Search over biaxial strain in the (010) plane for a given minimum optical phonon frequency in Si2GeSn (Pm)

The aim is to find the biaxial strain in the (010) plane at which the minimum optical phonon frequency of Si2GeSn (Pm) comes to 48.62 cm⁻¹, within 0.50 cm⁻¹, using PBE calculations in the unnamed code. The accessible settings are limited to 0, +1.5, +3 and +4.5 %, and no intermediate values can be run.

At 0 %, the first run gives 41.75 cm⁻¹. With the first run at the end of the available range and its result too low, all remaining candidates lie on one side. +1.5 % is tried next and gives 46.11 cm⁻¹. A straight line through the last two runs reaches the target at about +2.4 %. The nearest available setting is +3 %, which gives 48.75 cm⁻¹. The search is complete, since this value is within the tolerance.

Listed in the following table are all runs, in the order they were made.

| strain (%) | min. optical phonon at Γ (cm⁻¹) |
|---|---|
| 0 | 41.75 |
| 1.5 | 46.11 |
| 3 | 48.75 |